## Searching crystals with the rock-salt structure for a target Young's modulus

The aim was to find, among 11 crystals with the rock-salt structure, a crystal whose Young's modulus equals 163 GPa to within 5 GPa. Each candidate was calculated in turn using PET-OMat-S in UPET.

Prior calculations have established the volume per atom of all the candidates, and we summarise them as follows.

| candidate | volume per atom (Å³) |
|---|---|
| SnSe | 27.773 |
| AlTe | 25.133 |
| LaN | 18.693 |
| BaSe | 37.385 |
| LiH | 7.979 |
| YN | 14.742 |
| MgTe | 26.627 |
| InAs | 23.757 |
| ScAs | 20.697 |
| SnTe | 32.842 |
| ZnO | 10.222 |

For crystals with the rock-salt structure, previous calculations indicate that those with a larger volume per atom mostly have a lower Young's modulus, and the next candidate was chosen on this basis. For the first candidate, MgTe, the calculation gave 78 GPa. With the result below the target, the search moved to YN, whose volume per atom is smaller at 14.742 Å³, and obtained 283 GPa. Linear estimation from the two most recent results points to a volume per atom of about 21.699 Å³. Among the remaining crystals, ScAs, with 20.697 Å³, is closest and gave 126 GPa. A straight line through the last two results places the target at a volume per atom of about 19.294 Å³. Of the remaining candidates, LaN (18.693 Å³) comes closest, and it gave 165 GPa. As the value lies within the tolerance, this is the crystal sought, found after four runs.